The question was which of these 11 crystals of space group Pmm2 that contain phosphorus has a longitudinal speed of sound of 4.924 km/s, give or take 0.070 km/s. I ran the candidates one by one with PET-OMAD-S in UPET.

For guidance I used the mean atomic mass, which is known for all of them:

| candidate | mean atomic mass (u) |
|---|---|
| In4As3P | 89.4 |
| AlInSbP | 73.6 |
| GaIn3Sb3P | 101.3 |
| B4SbAs2P | 43.2 |
| GaInAsP | 72.6 |
| Al6Sb3AsP2 | 55.3 |
| Al4Sb3P | 63.0 |
| Ga6Sb3AsP2 | 76.7 |
| Ta2ReMoP4 | 96.0 |
| Ga4SbAs2P | 72.7 |
| TaNb3BiAsP2 | 100.7 |

Earlier results for crystals of space group Pmm2 that contain phosphorus show that those with a higher mean atomic mass mostly have a lower longitudinal speed of sound. I used that to pick the next candidate.

First up was GaIn3Sb3P. The result was 3.749 km/s.

The value was too low, so the next candidate needed a lower mean atomic mass. Ga6Sb3AsP2 has 76.7 u. Its result was 4.427 km/s.

A linear estimate from the last two results points to a mean atomic mass near 58.7 u. The closest remaining candidate is Al6Sb3AsP2 (55.3 u). The result was 5.337 km/s.

A straight line through the two latest results hits the target at a mean atomic mass of about 65.0 u. The best match left is Al4Sb3P, at 63.0 u, and it gave 4.937 km/s.

That matches 4.924 km/s within the tolerance. This is the one. It took four runs.